The target is an in-plane stress of 2.835 GPa for ZnAl2Ni (P2_1/m), within 0.400 GPa. To find the biaxial strain in the (010) plane that gives it, runs with PBE in VASP were made. Only the following settings are available for the runs: -2, -1, +1 and +2 %.

A first run at +2 % results in 3.662 GPa.

Because more stretching needs more tensile stress, a value that is too high calls for a move toward +1 %. The run there gives 1.717 GPa.

Neither +1 % nor +2 % comes within the tolerance, although their results enclose 2.835 GPa and no setting lies between them. Of the two, +2 % is closer, with 3.662 GPa. Interpolating linearly gives about +1.6 % as the point where 2.835 GPa would be reached.